At what pressure does Ta2C (CdI2 type) reach a lattice parameter c of 4.874 Å, to within 0.002 Å? To find out, we run PBEsol calculations in VASP at several settings. The set of settings that can be run is fixed to 0, 3, 6 and 9 GPa.

To begin, we calculate at 0 GPa. The result is 4.923 Å. The result so far is too high. Since pressure usually shortens the lattice parameters, the next run moves to 3 GPa, which gives 4.906 Å.

A linear estimate from the last two runs suggests 8.6 GPa. The nearest setting on offer is 9 GPa, and it gives 4.875 Å. At 9 GPa we reach 4.875 Å, so the target is met. In all, three runs were needed.